For Sc3InN4 (Pm-3m), the aim is to locate the share of N replaced by C at which the distance to the site's neighbours equals 2.280 Å within 0.001 Å. The runs below were done with PBEsol in VASP. Calculations for this entry are available only at 0, 3.12, 6.25 and 12.5 %.

The search begins at 0 %, where the result is 2.262 Å.

The opening run sat at the end of the available range and fell short of the target. Only one direction is left to try, so 6.25 % follows, with a result of 2.277 Å.

Still short of the target after a step in the right direction, the next run goes on to 12.5 % and gives 2.280 Å.

This result lies within the tolerance, and the search ends.

For reference, every run mentioned so far appears below, in the sequence in which it was performed.

```
share replaced (%)  mean distance to neighbours (Å)
0                                             2.262
6.25                                          2.277
12.5                                          2.280
```